Among 11 crystals of space group Amm2, one with an effective hole mass of 1.284 mₑ, within 0.050 mₑ, was sought. Each candidate was calculated in turn with PBEsol in Quantum ESPRESSO 7.5. Each candidate's band gap, known from previous calculations, is shown in the table below.

| candidate | band gap (eV) |
|---|---|
| Sr2ZrTiO6 | 2.786 |
| SrHf2PbSe6 | 0.500 |
| SrHf2PbO6 | 3.399 |
| Mg3CdH5F3 | 2.561 |
| TaPb2BiO6 | 1.451 |
| MgZnCd2Se4 | 0.954 |
| SrHf2PbS6 | 0.983 |
| Ga4As3P | 0.692 |
| Li8SnPbO8 | 1.874 |
| Al4AsP3 | 1.187 |
| ZnAl4CdO8 | 2.918 |

The choice was guided by earlier results for crystals of space group Amm2, in which a larger band gap mostly went with a larger effective hole mass.

The calculation for SrHf2PbSe6, taken first, gave 0.260 mₑ. The result was too low. Next came Mg3CdH5F3, with a larger band gap of 2.561 eV, which gave 0.955 mₑ. Being too low, the result pointed to a larger band gap. ZnAl4CdO8 (2.918 eV) was calculated next and gave 1.854 mₑ. A straight line through the last two results put the target at a band gap of about 2.692 eV. Of the candidates left, Sr2ZrTiO6 came nearest, at 2.786 eV, and gave 1.398 mₑ. Search stopped after four runs. The results and the guiding rule placed the band gap of the wanted crystal between 2.561 eV and 2.786 eV. No candidate left untried had a band gap in that interval. Closest result: Sr2ZrTiO6, with 1.398 mₑ.